Question: which of 15 crystals of space group I4/mmm that contain platinum has a maximum atomic spin moment of 1.968 μB, within 0.100 μB? Maximum atomic spin moment was calculated one candidate at a time with PBE in VASP 6.6.1. Each candidate already has a calculated mean nearest-neighbour distance from earlier work. These are the values:

| candidate | mean nearest-neighbour distance (Å) |
|---|---|
| Co2PdPt | 2.66 |
| Fe2Pt3 | 2.67 |
| Mn2Co3Pt2 | 2.50 |
| Fe2Pd3Pt2 | 2.67 |
| Al4CoNi2Pt | 2.55 |
| MnFe3Pt4 | 2.70 |
| Fe4Pt | 2.51 |
| Al8Co4Ni2PtRh | 2.50 |
| Fe4CoPt3 | 2.63 |
| Fe3Pt2 | 2.53 |
| Fe2Ni3Pt2 | 2.56 |
| Fe2Cu3Pt2 | 2.57 |
| Co3Pd2Pt2 | 2.58 |
| Mn2NiPt | 2.64 |
| Ni3Pt2 | 2.53 |

Earlier results for crystals of space group I4/mmm that contain platinum show that those with a larger mean nearest-neighbour distance mostly have a larger maximum atomic spin moment. That guides the choice here.

The first run, for Fe2Pt3, gives 2.972 μB.

That is above target. Next is Co3Pd2Pt2, with a smaller mean nearest-neighbour distance of 2.58 Å. Result: 1.875 μB.

That is close enough to 1.968 μB to be within the tolerance, so this crystal is the one sought.